## Which of the crystals that contain sodium had the wanted band gap

Among 14 crystals that contain sodium, one was sought with a band gap of 2.620 eV, within 0.200 eV. The HSEsol calculations, run in VASP, took one candidate at a time. The atomic positions and cells came from an earlier relaxation with PBE. For each candidate, the mean atomic mass was known beforehand:

```
candidate             mean atomic mass (u)
NaYbTe2 (R-3m)                      112.81
KNa3Te2 (P-4m2)                      60.54
NaLaZr2O6 (Cmmm)                     44.03
Ba4NaSb3O (I4/mcm)                  105.95
Na12CuAgAu2O8 (Amm2)                 40.38
NaH6SeO6F (R3)                       14.87
Na2SnI3Br3 (Fmm2)                    87.23
Na2MgMn3O8 (R-3m)                    25.94
Na2SnPbI6 (P4/m)                    113.33
NaLiTaNbO6 (C2)                      39.98
NaAuTe (P6_3/mmc)                   115.85
Na2Te (antifluorite)                 57.86
Na2TiWO6 (R3)                        37.37
RbNa2BO3 (Pmmn)                      27.18
```

For crystals that contain sodium, earlier results suggested that a higher mean atomic mass usually meant a smaller band gap, so the search followed that lead.

First came NaLaZr2O6, and its band gap turned out to be 4.027 eV. The value was too high, pointing to a higher mean atomic mass. The next candidate, Na2SnI3Br3 with 87.23 u, gave 1.355 eV. Fitting a straight line to the two latest results gave a mean atomic mass of about 66.78 u. The nearest remaining candidate, KNa3Te2 with 60.54 u, yielded 2.651 eV. The search stopped at KNa3Te2, whose value of 2.651 eV met the target. It had taken three runs.